# Finding the biaxial strain in the (0001) plane that gives Si3N4 (P6_3/m) the volume per atom I want

The question is at which biaxial strain in the (0001) plane the volume per atom of Si3N4 (P6_3/m) reaches 10.74 Å³, within 0.03 Å³, and PBE calculations in the unnamed code are used to find it. Keep in mind that the available settings are limited to -1.5, -0.75, 0, +0.75 and +1.5 %.

At 0 %, the first result is 10.63 Å³. At this point the result is too low. We know that stretching a crystal usually gives it more volume, so the search moves to +1.5 %, and that run gives 10.89 Å³. Drawing a straight line through the two most recent points puts the target near +0.63 %, so the next run is at +0.75 %, the closest setting available, and it yields 10.76 Å³. That is within the tolerance of the target, so the search stops here.